### Tuning the maximum zone-centre phonon frequency without LO shift of BaTiO3 (P4mm) by biaxial strain in the (100) plane

The aim is to find the biaxial strain in the (100) plane at which the maximum zone-centre phonon frequency without LO shift of BaTiO3 (P4mm) reaches 555.37 cm⁻¹, within 3.00 cm⁻¹. This is determined by calculations with r2SCAN+D3(BJ) in the unnamed plane-wave code. Runs are restricted to the settings 0, +0.8, +1.6 and +2.4 %.

A first calculation at +2.4 % gives a value of 576.28 cm⁻¹. At the limit of the range the value obtained was higher than required. The search therefore moves inward to +0.8 %, for which the calculation gives 550.18 cm⁻¹. The results at +0.8 % and +2.4 % bracket the target. The intermediate setting +1.6 % gives 562.87 cm⁻¹. No setting was found. The results for +0.8 % and +1.6 % enclose the target of 555.37 cm⁻¹ without either lying within the tolerance. A straight line between them meets the target at about +1.13 %. Of the two, +0.8 % gives the nearer value, 550.18 cm⁻¹.

The runs described above are listed in the following table in the order in which they were carried out.

| strain (%) | max. phonon at Γ, no LO shift (cm⁻¹) |
|---|---|
| 2.4 | 576.28 |
| 0.8 | 550.18 |
| 1.6 | 562.87 |